# Finding a crystal with a target change in volume per atom among selenium-doped crystals that contain tellurium

The question is which of 11 selenium-doped crystals that contain tellurium has a change in volume per atom of -0.94 %, within 0.08 %. The change in volume per atom was calculated for one candidate at a time, with MACE-MPA-0 in MACE.

From earlier calculations, the distance to the site's neighbours is already available for all candidates:

| candidate | crystal structure | defect | mean distance to neighbours (Å) |
|---|---|---|---|
| Li2GaPTe | P4/mmm | Se-doped, cell of 25 atoms | 2.669 |
| PdTe | NiAs type | Se-doped, cell of 32 atoms | 2.770 |
| ZnTe | P6_422 | Se-doped, cell of 24 atoms | 2.580 |
| Zr5Te4 | I4/m | Se-doped, cell of 27 atoms | 2.839 |
| Bi2TeO2 | I4/mmm | Se-doped, cell of 25 atoms | 3.726 |
| Nb3Te | Pm-3n | Se-doped, cell of 32 atoms | 2.950 |
| Pb2TeS | R-3m | Se-doped, −1.5% biaxial strain in the (0001) plane, cell of 28 atoms | 3.099 |
| Ga4SnSb2Te | I-42m | Se-doped, cell of 32 atoms | 2.642 |
| Cd2HgTe3 | P3m1 | Se-doped, cell of 24 atoms | 2.746 |
| BeTe | zinc blende | Se-doped, cell of 32 atoms | 2.347 |
| Li2ZrTeO6 | R3 | Se-doped, cell of 40 atoms | 1.853 |

Earlier results for selenium-doped crystals that contain tellurium show that those with a larger distance to the site's neighbours mostly also have a larger change in volume per atom, and this is used to guide the choice of candidates.

The first candidate is Se-doped Nb3Te, with a calculated change in volume per atom of -0.81 %.

The value is too high. Moving to a smaller distance to the site's neighbours, the next candidate was Se-doped Zr5Te4, with 2.839 Å, and it gave -0.95 %.

This crystal is therefore the one that was sought.